**Identifying a crystal with the required minimum optical phonon frequency from among crystals of space group Pc**

We require a crystal, from 8 crystals of space group Pc, whose minimum optical phonon frequency is 39 cm⁻¹ (tolerance 4 cm⁻¹). Each candidate is calculated in turn with the unnamed code at the PBEsol level.

The table below lists the volume per atom of every candidate, as obtained in earlier calculations.

| candidate | volume per atom (Å³) |
|---|---|
| TiVO4 | 10.04 |
| PdPtBr4 | 26.86 |
| ZrTiO4 | 10.83 |
| PdPtCl4 | 24.15 |
| ZrWO4 | 10.89 |
| La2ZnPd2Sn | 22.80 |
| ZrSnO4 | 11.75 |
| PdPtI4 | 31.34 |

The selection draws on earlier results for crystals of space group Pc, in which a larger volume per atom has mostly been accompanied by a lower minimum optical phonon frequency.

The first calculation, for ZrWO4, yields 126 cm⁻¹.

Since the value is too high, the search moves to a larger volume per atom and takes PdPtBr4 (26.86 Å³), which yields 32 cm⁻¹.

From the last two results, a linear estimate puts the target at a volume per atom of roughly 25.67 Å³. Among those left, PdPtCl4 is nearest with 24.15 Å³. It yielded 38 cm⁻¹.

This is the crystal sought, and the search ends after three runs.